The task is to find, among 11 films that contain oxygen, a crystal with a work function of 3.854 eV to within 0.100 eV. Each candidate is calculated in turn with PBEsol in Quantum ESPRESSO 7.5. The candidates and their mean nearest-neighbour distances, known from earlier calculations, are listed below.

```
candidate,crystal structure,film,mean nearest-neighbour distance (Å)
Ba2PdO3(001),Immm,19.8 Å,2.245
TiO(11-20),WC type,5.6 Å,2.026
RuWO4(010),Cmmm,6.8 Å,1.943
Ba2RuO4(001),I4/mmm,13.3 Å,2.208
Fe2O3(0001),R-3c,6.6 Å,1.833
Mn2CoO3(001),Immm,17.8 Å,2.092
TaNb4O5(110),–,"10 Å, Ta at the surface",2.000
CoPtSeO(11-20),R3m,9.2 Å,1.999
Ir3Ru3S2O10(010),–,"10 Å, S at the surface",1.966
Ti2CO(10-10),R-3m,5.2 Å,1.952
GeO2(001),I4_1/amd,9.1 Å,1.887
```

Since earlier results for films that contain oxygen show a larger mean nearest-neighbour distance mostly accompanying a smaller work function, the search among them relied on this tendency. The search starts with Ir3Ru3S2O10(010), for which the work function is 5.348 eV. With the result too high, the search moves to Mn2CoO3(001), whose mean nearest-neighbour distance of 2.092 Å is larger, and obtains 3.793 eV. That places it within the tolerance, and the search concludes after two runs.